### The strain along [100] under uniaxial stress required for a prescribed mean nearest-neighbour distance in ZnCdF4 (Cmmm)

Using VASP at the PBEsol level, I search for the strain along [100] under uniaxial stress that brings the mean nearest-neighbour distance of ZnCdF4 (Cmmm) to 2.0509 Å, with a tolerance of 0.0010 Å. I could only run calculations at -3, -2, -1 and 0 %, so the answer is restricted to these settings.

At 0 %, the first calculation yields 2.0643 Å. At this point my result was too high. It is known that stretching a crystal usually moves its atoms apart, so the next setting I chose was −2 %, and it yielded 2.0535 Å. The last step went in the right direction but not far enough, so I continue to −3 %. This gives 2.0487 Å. Neither −3 % nor −2 % reaches 2.0509 Å within the tolerance, although these neighbouring settings enclose it. I therefore report −3 %, whose result of 2.0487 Å is the closest. From a linear interpolation between the two results, the target would be met at about −2.5 %.